We search among 8 crystals that contain gold for one with a maximum zone-centre phonon frequency without LO shift of 104.23 cm⁻¹ within 4.00 cm⁻¹, computing one candidate at a time with optB88-vdW in VASP 6.6.1.

The table below lists the volume per atom of each candidate from earlier calculations.

| candidate | structure | volume per atom (Å³) |
|---|---|---|
| YAu | CsCl type | 23.11 |
| Ca2AuAs | Heusler | 23.48 |
| Ba2AuAs | Heusler | 31.54 |
| Mg2AuAs | Heusler | 18.88 |
| AuPd2Sn | P4/mmm | 17.31 |
| Sr2AuAs | Heusler | 27.52 |
| HfAlAu | half-Heusler | 20.54 |
| KAuBr2 | P-3m1 | 29.31 |

Among crystals that contain gold, a larger volume per atom has mostly gone together with a lower maximum zone-centre phonon frequency without LO shift in earlier results, and the search makes use of this.

The search opens with Mg2AuAs. Its maximum zone-centre phonon frequency without LO shift is 211.37 cm⁻¹.

Since the result is too high, we go to a larger volume per atom: KAuBr2, at 29.31 Å³, gives 148.40 cm⁻¹.

The result lies above the target. We move to a larger volume per atom and choose Ba2AuAs (31.54 Å³), which yields 105.33 cm⁻¹.

The result lies within the tolerance. We take this crystal as the answer and end the search.